Which strain along [111] under uniaxial stress gives ZnS (zinc blende) a volume per atom of 19.664 Å³, within 0.004 Å³? To find out, we calculate the volume per atom with Stillinger-Weber in LAMMPS at several settings. Only the settings -2.4, -1.6, -0.8 and 0 % are open to calculation, and no values in between can be tried.

We begin at -1.6 % and obtain 19.683 Å³. So far the value is too high. Physics gives a clear hint here: stretching a crystal usually gives it more volume. Following that hint, we move to -2.4 % and obtain 19.665 Å³. This meets the tolerance, and no further runs are needed.